# Finding a crystal with a chosen band gap among crystals that contain phosphorus

Which of these 11 crystals that contain phosphorus has a band gap of 1.2 eV, within 0.1 eV? We find out by running PBEsol in GPAW with local orbitals on one candidate at a time. Before these calculations, we relax the crystal structures with a different method, HSE06. We already know the mean atomic mass of every candidate, so we list it here:

```
candidate    structure  mean atomic mass (u)
ZnIn2SnP4        I-42m                  67.2
ZnSnP2           I-42d                  61.5
MgGeP2           I-42d                  39.7
ZnIn2SnP4         Amm2                  67.2
Mg2AsP7             P1                  34.0
ZnSnAsP     I2_12_12_1                  72.5
MgBe3Ge4P8          C2                  36.9
ZnIn2SnP4         Pmm2                  67.2
InPF6              R-3                  32.5
ZnGeP2           I-42d                  50.0
ZnSnAsP            P-4                  72.5
```

We lean on a trend from earlier results. In crystals that contain phosphorus, the ones with a higher mean atomic mass mostly show a smaller band gap, and that tells us where to look.

1. We start with MgGeP2, and its band gap comes out at 1.4 eV.
2. That lands too high. We choose ZnGeP2, which has a higher mean atomic mass of 50.0 u, and get 1.2 eV.

This crystal fits 1.2 eV, and the search ends here after two runs.